## Searching crystals that contain manganese for a chosen density of states near the Fermi level

One by one, 16 crystals that contain manganese can be calculated with PBE in GPAW. The question is which of them has a density of states near the Fermi level of 0.514 states/eV per atom, within 0.030 states/eV per atom. From earlier calculations, the volume per atom of each candidate is already known:

\begin{tabular}{lr}
\hline
candidate & volume per atom (Å³) \\
\hline
MnFeNi6 (P4/mmm) & 11.27 \\
MnSnS3 (R3) & 21.10 \\
Mn2BeSeS2 (P3m1) & 20.46 \\
Nb3Mn3Al2 (R3m) & 14.74 \\
MnIrSb (half-Heusler) & 18.98 \\
MnFe2Si (Heusler) & 10.98 \\
TaNbMnCr3 (R3m) & 13.72 \\
MnFe6Pt (P4/mmm) & 12.44 \\
MnPt3 (Cu3Au type) & 15.14 \\
MgMnGe (P4/nmm) & 16.40 \\
MnPtSiGe (P2\_1) & 14.36 \\
Mn3GaFe3Bi (P-6m2) & 13.58 \\
Mn2FeCo (P4/mmm) & 11.43 \\
Mg2MnIn (Heusler) & 19.93 \\
MnFe2Ni3 (P2/m) & 11.65 \\
MnAg2Si (Heusler) & 16.31 \\
\hline
\end{tabular}

A pattern from earlier results for crystals that contain manganese helps here: those whose volume per atom is larger mostly have a density of states near the Fermi level that is lower.

1. We begin with Nb3Mn3Al2. Its density of states near the Fermi level comes out as 0.916 states/eV per atom.
2. That is too high, so the next candidate should have a larger volume per atom: MnIrSb, at 18.98 Å³. It gives 0.507 states/eV per atom.

That matches the target of 0.514 states/eV per atom within the tolerance, so the search ends with this crystal.